Calculations with r2SCAN in VASP 6.6.1 are used to find the pressure at which TaCr2WP4 (Amm2) has a mean nearest-neighbour distance of 2.3549 Å, within 0.0010 Å. Runs are restricted to 0, 3, 6 and 9 GPa.

A first run is made at 9 GPa and gives 2.3453 Å. The value obtained so far is too low. Since pressure usually brings the atoms closer together, 6 GPa was run next, and 2.3546 Å was obtained. With this, 2.3549 Å is reached within the tolerance, and no further setting is tried.